The aim was to identify, among 15 crystals that contain selenium, a crystal whose minimum direct gap equals 1.325 eV to within 0.100 eV. Calculations at the GLLB-SC level were run with GPAW 26.7.0 for one candidate at a time. Structural relaxation had been performed with PBEsol before the calculations reported here.

The mean atomic mass was available for every candidate in advance and is tabulated below.

<table>
<tr><th>candidate</th><th>structure</th><th>mean atomic mass (u)</th></tr>
<tr><td>Cd6Te2SeS3</td><td>Pmm2</td><td>92</td></tr>
<tr><td>ZnCdSeS</td><td>R3m</td><td>72</td></tr>
<tr><td>Mg3Te2Se</td><td>Imm2</td><td>68</td></tr>
<tr><td>Pb3SeS2</td><td>I4/mmm</td><td>127</td></tr>
<tr><td>Zn3CdSe4</td><td>P-43m</td><td>78</td></tr>
<tr><td>SiSnSe4</td><td>C2</td><td>77</td></tr>
<tr><td>GaInHgSe4</td><td>Aem2</td><td>100</td></tr>
<tr><td>Zn3HgSe2S2</td><td>Amm2</td><td>77</td></tr>
<tr><td>GePbSeS3</td><td>P1</td><td>76</td></tr>
<tr><td>Cd6HgPbSe8</td><td>Pm</td><td>107</td></tr>
<tr><td>Sr2SeS</td><td>P4/mmm</td><td>72</td></tr>
<tr><td>Cd2HgSeS2</td><td>P3m1</td><td>95</td></tr>
<tr><td>GePbSeS</td><td>Pmn2_1</td><td>98</td></tr>
<tr><td>Be5CdSe6</td><td>P3m1</td><td>53</td></tr>
<tr><td>Cd5SeS4</td><td>Imm2</td><td>77</td></tr>
</table>

The selection is guided by earlier results for crystals that contain selenium, in which a higher mean atomic mass mostly went with a smaller minimum direct gap. A first calculation for GaInHgSe4 gave 1.009 eV. A result below the target was obtained, so Cd2HgSeS2 was selected, having a lower mean atomic mass of 95 u. The calculation gave 0.941 eV. The result for Cd2HgSeS2 moved away from the target, contrary to the rule of thumb. The mean atomic mass is therefore not the only factor, and the search was continued. Since the last result was too low, a candidate with a lower mean atomic mass was taken. For Cd6Te2SeS3 (92 u), 1.383 eV was obtained. The target of 1.325 eV is thus met within the tolerance, and the search is concluded after three runs.